Question: which of 10 films that contain phosphorus has an electron affinity of 3.67 eV, within 0.05 eV? The electron affinity is calculated with HSE06@PBE in GPAW, one candidate at a time. Lattice parameters and atomic positions come from an earlier relaxation with r2SCAN. The candidates and their band gap, taken from earlier calculations:

| candidate | crystal structure | film | band gap (eV) |
|---|---|---|---|
| AlBPN(11-20) | P3m1 | 7.9 Å | 2.5 |
| In3AsP2(010) | Imm2 | 18.9 Å | 1.2 |
| Al2Ga2AsP3(010) | Cm | 9.8 Å | 1.6 |
| AlGaInP3(010) | Cm | 5.9 Å | 1.3 |
| GaIn3P4(010) | Cm | 10.2 Å | 2.0 |
| BaCd2P2(11-20) | P-3m1 | 8.9 Å | 1.3 |
| MgGeP2(110) | I-42d | 8.2 Å | 1.8 |
| Ga2InAsP2(010) | Cm | 4.0 Å | 2.5 |
| Na3PN2O6(010) | Imm2 | 15.7 Å | 4.2 |
| Cd2PI(11-20) | P3m1 | 8.7 Å | 2.1 |

Among films that contain phosphorus, a larger band gap mostly goes with a smaller electron affinity, according to earlier results. The choice of the next candidate follows this trend.

1. MgGeP2(110) is taken first. Result: 4.07 eV.
2. Since the result exceeds the target, the search turns to AlBPN(11-20), whose band gap is larger, at 2.5 eV. Its result is 3.13 eV.
3. Linear estimate from the last two points: target at a band gap of about 2.1 eV. Closest remaining candidate: Cd2PI(11-20), at 2.1 eV. Result: 3.69 eV.

This crystal satisfies the tolerance for the target value 3.67 eV, which ends the search after three runs.